A survey of crystals that contain oxygen for a chosen density

To find which of 12 crystals that contain oxygen reaches a density of 7.153 g/cm³ within 0.100 g/cm³, the candidates are calculated one after another with VASP 6.6.1 at the TPSS level.

The mean atomic mass of every candidate is already known and is listed in the following table.

```
candidate   structure  mean atomic mass (u)
Ba2NbAlO6        Pmm2                 49.05
Mg2GeSn2O8       C2/m                 37.43
Ba3ZrTi2O9       Amm2                 49.53
ScTaPb2O6        Amm2                 73.63
BaSrZr2O6       Fm-3m                 50.34
Ba2ZrHfO6      P4/mmm                 64.04
Sr2NbBiO6        Pmm2                 57.31
Mg5HgO6          Cmmm                 34.84
Tl3AsO3           R3m                105.15
ScTaSn2O6        Amm2                 55.93
MgGeO3           Cmcm                 28.99
ZrHfO4          P-4m2                 55.62
```

Earlier results for crystals that contain oxygen point to a common trend: where the mean atomic mass is higher, the density is mostly higher as well. This relation guided the choice of candidates.

The first calculation, for Ba2NbAlO6, returns 6.221 g/cm³.

Too low a result leads next to Ba2ZrHfO6, whose mean atomic mass of 64.04 u is higher, and the calculation gives 7.200 g/cm³.

This value matches the target of 7.153 g/cm³ within the tolerance, so this crystal is the one sought.